Searching among crystals of space group P-4m2 for a wanted longitudinal speed of sound

We want to find, among 11 crystals of space group P-4m2, a crystal with a longitudinal speed of sound of 3.70 km/s, allowing 0.07 km/s either way. The longitudinal speed of sound is calculated for one candidate after another with PBEsol in VASP 6.6.1. The table below gives the mean atomic mass of each candidate, which we know beforehand.

| candidate | mean atomic mass (u) |
|---|---|
| AlIn3Sb4 | 107.31 |
| Mg2NiAgSb2 | 76.45 |
| LuYNi2Sb2 | 104.13 |
| GaInP2 | 61.62 |
| MgZnTe2 | 86.22 |
| ZnHgSe2 | 105.98 |
| TlCuS2 | 83.01 |
| Ti2Pt2SiGe | 97.77 |
| In4Sb3As | 112.44 |
| GaAlSb2 | 85.06 |
| In2PN | 68.66 |

For crystals of space group P-4m2, earlier results suggest that a higher mean atomic mass usually goes with a lower longitudinal speed of sound. This helps us decide which candidate to try. The first candidate is GaInP2, and its longitudinal speed of sound comes out as 5.33 km/s. To bring the value down toward the target, we try LuYNi2Sb2, with a higher mean atomic mass of 104.13 u. The result is 4.72 km/s. The result is above the target. Following the rule of thumb, we move to a higher mean atomic mass and choose In4Sb3As (112.44 u), which gives 3.62 km/s. A linear estimate from the last two results suggests a mean atomic mass of about 111.84 u. Among the crystals still left, AlIn3Sb4 is nearest, at 107.31 u. Its result is 3.71 km/s. This lies within the tolerance, so the search ends with this crystal.